Picking out one of the crystals that contain iron with a given net spin moment per atom

The task is to find, among 14 crystals that contain iron, a crystal with a net spin moment per atom of 1.86 μB, to within 0.06 μB, calculating one candidate at a time with PBE in Quantum ESPRESSO 7.5. The earlier calculations give us the density of states near the Fermi level of every candidate, as the table shows:

\begin{tabular}{lr}
\hline
candidate & DOS within 0.2 eV of the Fermi level (states/eV per atom) \\
\hline
FeRuBi2O6 (C2/m) & 0.525 \\
Fe2Co3Ni3 (R-3m) & 1.446 \\
MnFe3Co2 (P4/mmm) & 0.773 \\
MnFe2 (CdI2 type) & 1.194 \\
Na2CrFeF6 (C2/m) & 0.479 \\
Fe2Ni2PdPt3 (Pmm2) & 0.831 \\
FeNiF4 (Cmmm) & 0.696 \\
MgHfFe2Pt2 (Imm2) & 0.704 \\
BaCaFe2O6 (P4/mmm) & 0.217 \\
FeNi (P4/nmm) & 0.898 \\
Fe2CoNi (Pmm2) & 1.020 \\
Ti2MnFe (P4/mmm) & 0.618 \\
Fe4CoNi2Pt (P4mm) & 1.113 \\
Ti2FeS4 (C2/m) & 0.640 \\
\hline
\end{tabular}

For crystals that contain iron, earlier results show that the density of states near the Fermi level and the net spin moment per atom mostly rise together, with a higher density of states near the Fermi level going along with a larger net spin moment per atom, and that guides the search.

The first candidate is FeNi, with a net spin moment per atom of 1.59 μB.

The value is too low. The next choice is therefore Fe2CoNi, which has a higher density of states near the Fermi level of 1.020 states/eV per atom, and its result is 1.89 μB.

That matches the target of 1.86 μB, so this is the crystal the search was after.